# Share of Se replaced by O needed to reach a target volume per atom in Zn4TeSe3 (P-43m)

At which share of Se replaced by O does the volume per atom of Zn4TeSe3 (P-43m) reach 17.3 Å³, within 0.5 Å³? This is answered here by calculations with PBE in VASP. Keep in mind that runs exist only for 0, 33.3, 66.7 and 100 %, so the answer must be one of these settings.

At 66.7 %, the starting point, the result is 18.5 Å³. The value is above the target. One run alone does not show the direction, so we try 33.3 % next and obtain 21.7 Å³.

That moved away from the target. We therefore turn to the other side and try 100 %, obtaining 15.8 Å³. For this case no setting is good enough. The target of 17.3 Å³ lies between the results for 66.7 % and 100 %, neighbours in the list of settings, and both miss it by more than the tolerance. 66.7 % comes closest, at 18.5 Å³, and a straight line through the two results meets the target at about 82 %.